## Which of the crystals of space group Pbca had the wanted density

Which of 10 crystals of space group Pbca had a density of 9.932 g/cm³, within 0.200 g/cm³? The density was calculated for one candidate at a time with PET-OMAD-S in UPET.

Before the search, the mean atomic mass was on hand for all candidates:

```
candidate  mean atomic mass (u)
TiO2                      26.62
GeO2                      34.88
NbO2                      41.63
CdAs                      93.67
AuSn2                    144.80
ZnSb                      93.57
WO2                       71.95
HfO2                      70.16
PdS2                      56.85
ZnBi                     137.18
```

Among crystals of space group Pbca, a higher mean atomic mass had mostly gone together with a higher density in earlier results. The search made use of this.

The calculation for TiO2, the first candidate, gave 4.159 g/cm³.

With the result too low, the next pick was ZnBi, whose mean atomic mass was higher at 137.18 u. It gave 8.686 g/cm³.

Too low, and the search moved to a higher mean atomic mass, choosing AuSn2 (144.80 u), which gave 10.067 g/cm³.

This crystal met the target, and the search ended there.